**How to find the share of Os replaced by Co that gives ZrOs (CsCl type) a wanted lattice parameter a**

Here we search for the share of Os replaced by Co that gives ZrOs (CsCl type) a lattice parameter a of 3.2671 Å, with a tolerance of 0.0005 Å, by running r2SCAN calculations in the unnamed plane-wave code. Runs are available at 0, 6.25, 12.5 and 25 % and at no other settings.

The first run, at 25 %, gives 3.2634 Å.

The value from the first run, made at the end of the range, is too low. The remaining settings all lie on one side, so 12.5 % comes next. It yields 3.2671 Å.

That is within the tolerance, and no further runs are needed.